Using the unnamed code with PBEsol, we calculate the formation energy of 13 crystals that contain manganese one by one until one comes to -0.478 eV/atom, within 0.020 eV/atom. For each candidate, the mean nearest-neighbour distance is known from earlier calculations and is shown below.

| candidate | mean nearest-neighbour distance (Å) |
|---|---|
| MnCO3 (R-3c) | 1.4677 |
| TaMnB4 (Pmmm) | 1.9202 |
| Mn5FeSn2 (Amm2) | 2.4820 |
| MnNiSeS (R3m) | 2.3522 |
| MnPtGe (P6_3/mmc) | 2.5581 |
| MnNiSn (P6_3/mmc) | 2.5516 |
| MnAl2B6 (R-3m) | 1.9026 |
| MnFe4Pd5 (P2/m) | 2.6258 |
| Mn3Fe6SiGe2 (Immm) | 2.3937 |
| MnCoNiPt (Pmm2) | 2.4729 |
| BaMn2In2 (I4/mmm) | 2.9036 |
| Mn2Fe3Ni4Pt3 (Pm) | 2.5302 |
| Mn3Ge (Pm-3n) | 2.2995 |

The choice is guided by earlier results for crystals that contain manganese: where the mean nearest-neighbour distance is larger, the formation energy is mostly higher as well.

First, MnPtGe: the result is -0.271 eV/atom. Too high. The next choice is Mn3Fe6SiGe2, whose mean nearest-neighbour distance of 2.3937 Å is smaller, and its result is -0.250 eV/atom. Contrary to the rule of thumb, the result for Mn3Fe6SiGe2 is further from the target. So the mean nearest-neighbour distance does not fully determine the outcome. The search goes on. Since the value is above the target, we turn to Mn3Ge, with a smaller mean nearest-neighbour distance of 2.2995 Å. It returns -0.083 eV/atom. Against the rule of thumb, Mn3Ge took the value further from the target. The mean nearest-neighbour distance alone does not decide the outcome, and we go on. Since the value is above the target, we turn to TaMnB4, with a smaller mean nearest-neighbour distance of 1.9202 Å. It returns -0.479 eV/atom. With this, the crystal that was looked for is found.